Task: find which of 11 crystals that contain hydrogen has a minimum direct gap of 2.62 eV within 0.08 eV, calculating the minimum direct gap with LDA (VWN) in FLEUR for one candidate at a time. The geometries come from an earlier relaxation with PBEsol. Candidates with their known mean atomic mass:

| candidate | structure | mean atomic mass (u) |
|---|---|---|
| K2MgH4 | I4/mmm | 15.2 |
| BaLiH3 | cubic perovskite | 29.5 |
| MgH2 | rutile | 8.8 |
| LaH2F | P4/mmm | 40.0 |
| YH2F | P4/mmm | 27.5 |
| RbH | rock salt | 43.2 |
| AlH3 | R-3c | 7.5 |
| NaH | rock salt | 12.0 |
| LiSrH3 | cubic perovskite | 19.5 |
| LiH | rock salt | 4.0 |
| Mg2OsH6 | Fm-3m | 27.2 |

Earlier results for crystals that contain hydrogen show that those with a higher mean atomic mass mostly have a smaller minimum direct gap. This guides the choice.

The first run, for LaH2F, gives 1.88 eV. Too low. Next is YH2F, whose mean atomic mass is lower (27.5 u). Result: 2.16 eV. By a straight line through the last two results, the target lies at a mean atomic mass of about 7.0 u, so AlH3 (7.5 u) is next: 2.31 eV. The result is too low. LiH, with the lower mean atomic mass of 4.0 u, follows and gives 2.59 eV. So this crystal is the one sought.